Our search covers 14 films with (010) faces. The target is an electron affinity of 2.443 eV with a tolerance of 0.200 eV. Each step is one calculation with PBE0@PBE in GPAW. These results rest on structures relaxed with PBE, which is another method than the one used here. For every candidate, the band gap is already known from earlier calculations. Here they are.

```
candidate,crystal structure,film,band gap (eV)
SnSiO4(010),Cmmm,6.5 Å,3.91
Sr2HfO4(010),Pbam,5.2 Å,4.65
AlGa2InP4(010),Cm,4.0 Å,3.41
Al3BP4(010),Cm,5.6 Å,2.14
YTaO4(010),C2/c,16.6 Å,6.21
SrMgF4(010),Cmc2_1,22.1 Å,9.24
Na2Bi2TeS3(010),Cm,8.3 Å,2.94
GeO2(010),Pbcn,10.8 Å,3.64
HfO2(010),P2_1/c,10.4 Å,4.05
ZnCd2Te2S(010),Cm,4.4 Å,3.66
AlGa2P3(010),Imm2,11.7 Å,2.54
MgBe3O4(010),Cm,7.1 Å,6.29
GeSnN2(010),Ima2,11.7 Å,1.90
GeSnO4(010),P2_1/c,7.0 Å,3.87
```

Earlier results for films with (010) faces show that those with a larger band gap mostly have a smaller electron affinity. We use this to guide the choice.

The search opens with SnSiO4(010), whose electron affinity turns out to be 5.350 eV. We are above the target, so the next crystal should have a larger band gap. MgBe3O4(010) fits, with 6.29 eV, and gives 1.294 eV. The last two results define a straight line. It reaches the target at a band gap of roughly 5.62 eV, so we take YTaO4(010), with 6.21 eV. The result is 2.537 eV. That value is near enough to the target, and we stop here with this crystal.